# The band gap of GaN5O14 (I-4) as a function of biaxial strain in the (001) plane: work so far

At which biaxial strain in the (001) plane does GaN5O14 (I-4) reach a band gap of 1.47 eV, within 0.01 eV? We settle this with rev-vdW-DF2 calculations done in Quantum ESPRESSO. The setup allows runs at 0, +1.5, +3 and +4.5 % only, and nothing in between.

The first run, at 0 %, gives 1.53 eV. The first run already used the setting at the end of the range, and its value came out too high. Only settings on one side remain, so the next run used +3 %, which gave 1.41 eV. The last two runs define a straight line that crosses the target at about +1.5 %. At +1.5 %, the closest setting we can use, the result is 1.47 eV. That result falls inside the tolerance, and the search ends after three runs.